For SnAs (rock salt), we look for the strain along [001] under uniaxial stress at which the Fermi velocity equals 14.981 ×10⁵ m/s to within 0.020 ×10⁵ m/s. Each run uses PBEsol in the unnamed code. Only the settings -1, 0, +1 and +2 % can be computed, and the search is restricted to them.

A first run at 0 % yields 15.116 ×10⁵ m/s. Too high, but a single run does not tell us the direction. At -1 % the result is 15.160 ×10⁵ m/s. Since the last step moved away from the target, we try +2 % on the other side. The result is 14.740 ×10⁵ m/s. Since the target falls between the values at 0 % and +2 %, the next run is at +1 %. The result is 14.979 ×10⁵ m/s. The result is close enough to 14.981 ×10⁵ m/s, and no further runs are needed.